### Selection of a crystal by minimum direct gap from crystals that contain magnesium

Among 13 crystals that contain magnesium, the search looks for a minimum direct gap of 4.968 eV, allowing 0.200 eV. Each candidate is calculated separately with revPBE in FLEUR. Before these calculations, all structures had been relaxed with PBEsol. The following table gives the mean atomic mass of each candidate, known before the search.

\begin{tabular}{lr}
\hline
candidate & mean atomic mass (u) \\
\hline
Mg4TeSe3 (P3m1) & 58 \\
MgCl2 (rutile) & 32 \\
Mg4SnN4 (P-43m) & 30 \\
Mg2ZrHfO6 (Fm-3m) & 41 \\
MgHgS2 (P-4m2) & 72 \\
MgZnCd2O4 (P3m1) & 47 \\
Mg3Sn2O5 (I4/mmm) & 39 \\
Mg4TiN4 (P-43m) & 22 \\
MgO (rock salt) & 20 \\
MgCdSn2O6 (R3) & 47 \\
Mg3ZnO4 (R-3m) & 25 \\
MgZnO2 (P3m1) & 30 \\
Sr2MgMoO6 (I4/m) & 39 \\
\hline
\end{tabular}

The search is guided by earlier results for crystals that contain magnesium, in which a higher mean atomic mass mostly came with a smaller minimum direct gap.

The search starts with MgHgS2, which gives 1.288 eV. Too low. A crystal with a lower mean atomic mass is chosen, MgCl2 (32 u), and gives 4.916 eV. The search ends with this crystal.